# Which biaxial strain in the (100) plane gives CsRbFe4As4 (Cmmm) the mean nearest-neighbour distance we want?

At which biaxial strain in the (100) plane does the mean nearest-neighbour distance of CsRbFe4As4 (Cmmm) reach 2.564 Å, within 0.003 Å? I answer this with PET-OMat-S calculations in UPET 0.3.1. For this exercise, runs are possible at -3.6, -2.4, -1.2 and 0 % only.

I begin with 0 %, which yields 2.599 Å. The current result is too high. I use the fact that stretching a crystal usually moves its atoms apart to choose the side, and run -1.2 %. The result is 2.584 Å. By a straight line through the two most recent points, the target lies at about -2.8 %. At -2.4 %, the closest setting I can use, I get 2.570 Å. The last step went the right way but not far enough, so I go further, to -3.6 %. This gives 2.555 Å. The target of 2.564 Å falls between the results of the neighbouring settings -3.6 % and -2.4 %, and neither lies within the tolerance. So I end without a match and note -2.4 % as the closest, with 2.570 Å. Drawing a straight line between the two results, I estimate about -2.9 %.

I summarize the runs described so far in this table, keeping the order in which they were done.

| strain (%) | mean nearest-neighbour distance (Å) |
|---|---|
| 0 | 2.599 |
| -1.2 | 2.584 |
| -2.4 | 2.570 |
| -3.6 | 2.555 |